This search runs through 8 crystals of space group F-43m one by one. It stops at a density of states near the Fermi level of 0.310 states/eV per atom, within 0.010 states/eV per atom. All calculations use PBEsol in Elk 10.4.9. All crystal structures come from an earlier relaxation with PBE.

Each candidate's mean atomic mass is listed below. No calculation is needed for it.

```
candidate  mean atomic mass (u)
HfPd5                    118.43
NiCu2Sn                   76.12
ZnBe4Ag                   34.88
InNiCu2                   75.15
ZnBe4Cu                   27.50
AlNiCu2                   53.19
TaPd5                    118.84
NiCu2Ag                   73.41
```

The choice is guided by earlier results for crystals of space group F-43m. There, a higher mean atomic mass usually means a higher density of states near the Fermi level. ZnBe4Ag is calculated first. It gives 0.149 states/eV per atom. The value lies below the target. A candidate with a higher mean atomic mass is needed. NiCu2Ag, at 73.41 u, gives 0.470 states/eV per atom. Fitting a straight line to the last two points gives a mean atomic mass of about 54.21 u. AlNiCu2, at 53.19 u, is the nearest match left. It yields 0.414 states/eV per atom. The target of 0.310 states/eV per atom was not reached. The results point to a mean atomic mass between 34.88 u and 53.19 u for the wanted crystal. This follows from the rule that guided the search. No untried candidate has a mean atomic mass in that window. The best result was 0.414 states/eV per atom, for AlNiCu2.